We search among 10 crystals that contain bismuth for one with a mean nearest-neighbour distance of 2.08 Å. A difference of 0.04 Å is allowed. Each candidate is calculated in turn with PET-OMat-S in UPET. The known values of the mean atomic mass are these:

| candidate | mean atomic mass (u) |
|---|---|
| AlBiO3 (R3c) | 56.8 |
| LaAlBi2O6 (R3) | 68.0 |
| LaGdPt2Bi2 (P-4m2) | 184.0 |
| La3Al2BiO9 (P4/mmm) | 54.9 |
| Li4CuAgBi2 (R3m) | 77.1 |
| InAg2BiSb2 (R3m) | 130.5 |
| Cd2AgAuBi2 (R3m) | 157.9 |
| Ag2AuBi (F-43m) | 155.4 |
| SnBiSbTe4 (P2) | 137.1 |
| Ba2SrCaLi4Bi4 (C2/m) | 105.5 |

We choose the next candidate with a rule from earlier results. For crystals that contain bismuth, the mean nearest-neighbour distance is mostly larger when the mean atomic mass is higher.

1. We start with AlBiO3. The result is 1.99 Å.
2. Too low. We need a higher mean atomic mass, so we take Li4CuAgBi2 (77.1 u). It gives 2.85 Å.
3. The result is too high. A crystal with a lower mean atomic mass should help. We choose LaAlBi2O6, at 68.0 u, and get 2.09 Å.

So this is the crystal we were looking for.